It was to be determined at which pressure the density of K2ZrZnO4 (F-43m) comes to 2.862 g/cm³ within 0.010 g/cm³. Calculations were performed with SIESTA 5.4.2 at the PBEsol level. Only the settings 0, 1.5, 3 and 6 GPa can be used for the runs.

Initially, 0 GPa was used, and 2.824 g/cm³ was obtained.
A value that is too low has been obtained up to this point. Since pressure raises the density, the setting 1.5 GPa is selected next, and the result is 2.885 g/cm³.
Between 0 GPa and 1.5 GPa, which are neighbours among the available settings, the target of 2.862 g/cm³ is passed, but neither of their results falls within the tolerance. The result closest to the target is that of 1.5 GPa, with 2.885 g/cm³. By a straight line between the two results, the target would be reached at about 0.9 GPa.